Choosing the strain along [001] under uniaxial stress that gives K2Ag2TeSe (P4mm) its target mean nearest-neighbour distance

Find the strain along [001] under uniaxial stress that brings the mean nearest-neighbour distance of K2Ag2TeSe (P4mm) to 3.0104 Å within 0.0006 Å. Calculations use PET-OMat-S+D3(BJ) in UPET. The runs are restricted to 0, +0.8, +1.6 and +2.4 %, and no other settings are available.

At +2.4 % the result is 3.0173 Å.

At present the value is too high. It is known that stretching a crystal usually moves its atoms apart, so the search moves to +0.8 %. This gives 3.0106 Å.

This is within the tolerance of the target, so the search ends here.